The question here is at which biaxial strain in the (001) plane the minimum direct gap of TiWO5 (Pmn2_1) reaches 1.96 eV, within 0.05 eV. Calculations with PBE in CP2K are used to answer it. The crystal structures had been relaxed with r2SCAN before these calculations were run. The available settings are limited to -2.4, -1.2, 0, +1.2 and +2.4 %, and no runs are possible between or beyond them.

At 0 %, the first calculation gives 1.51 eV. Since the result is too low and the direction is not known from a single run, we try -1.2 %. This gives 1.24 eV. A linear estimate from the last two runs puts the target at about +2.0 %. We run the nearest available setting, +2.4 %, and get 1.98 eV. That is within the accepted range of the target, so the search finishes here.